### Which share of In replaced by Al gives In2O3 (R-3c) the wanted Debye temperature

I looked for the share of In replaced by Al at which the Debye temperature of In2O3 (R-3c) comes to 408 K, within 30 K, using SevenNet-l3i5 in SevenNet. The available settings for runs are 0, 25, 50, 75 and 100 %, and no others.

Run one, at 50 %: 592 K. This is above the target, and the direction is not yet known. A second run at 100 % gives 970 K. From a straight line through the last two points, the target falls at about 26 %. At 25 %, the nearest setting, the result is 483 K. The last step went the right way but not far enough, so the next run is at 0 %, further on. It gives 407 K. 0 % gives 407 K, which meets the target. The search took four runs. Between the runs, interpolation gives 408 K at about 0.3 %.